Biaxial strain in the (001) plane that gives CdS (zinc blende) the wanted mean nearest-neighbour distance

The workflow varies the biaxial strain in the (001) plane for CdS (zinc blende). It stops when the calculated mean nearest-neighbour distance is within 0.002 Å of 2.526 Å. All runs use Stillinger-Weber in LAMMPS 22 Jul 2025. Runs are possible only at the following settings: -1.2, 0, +1.2 and +2.4 %.

At −1.2 %, the first run gives 2.514 Å. The value so far is too low. Since stretching a crystal usually moves its atoms apart, the next setting is taken from the side this points to. That setting is +1.2 %. It gives 2.540 Å. A linear estimate from the last two runs puts the target near −0.1 %. The closest setting that can be used is 0 %. It gives 2.527 Å. The target of 2.526 Å is reached within the tolerance. The search stops after three runs.

All runs from this workflow are collected in the following table. They appear in the order of execution.

| strain (%) | mean nearest-neighbour distance (Å) |
|---|---|
| −1.2 | 2.514 |
| 1.2 | 2.540 |
| 0 | 2.527 |